Here the question is which crystal among 8 films that contain bismuth reaches a minimum direct gap of 2.1 eV, within 0.1 eV. We calculate the minimum direct gap candidate by candidate with PBEsol in VASP. Earlier calculations already give the mean nearest-neighbour distance for each candidate, as listed in the following table.

| candidate | crystal structure | film | mean nearest-neighbour distance (Å) |
|---|---|---|---|
| BiSbTe2S(010) | Cm | 8.4 Å | 2.70 |
| NaBiS2(11-20) | R-3m | 6.0 Å | 2.76 |
| LaBiSe2O(100) | P4/nmm | 4.1 Å | 2.49 |
| Al3InBi3As(010) | Cm | 8.9 Å | 2.63 |
| Na6BiSb(11-20) | P-6m2 | 5.4 Å | 3.07 |
| Li2ScBiS4(010) | C2/m | 5.7 Å | 2.47 |
| Y2ScBiN4(11-20) | – | 8 Å, Bi at the surface | 2.17 |
| BiVO4(110) | I4_1/amd | 5.2 Å | 1.80 |

Earlier results for films that contain bismuth show that those with a larger mean nearest-neighbour distance mostly have a smaller minimum direct gap, and we use this to guide the choice of candidates. Our first choice is BiSbTe2S(010). Its minimum direct gap is 0.6 eV. Since we are below the target, the next candidate should have a smaller mean nearest-neighbour distance. We choose BiVO4(110), whose mean nearest-neighbour distance is 1.80 Å, and get 3.2 eV. A straight line through the last two results puts the target at a mean nearest-neighbour distance of about 2.18 Å. Of the candidates left, Y2ScBiN4(11-20) is closest, at 2.17 Å. It gives 1.4 eV. After three runs, the search ends without a match. Judging by the results so far and the rule that guided the search, the crystal we want should have a mean nearest-neighbour distance between 1.80 Å and 2.17 Å, yet none of the untried candidates falls in that range. The closest result was that of Y2ScBiN4(11-20), at 1.4 eV.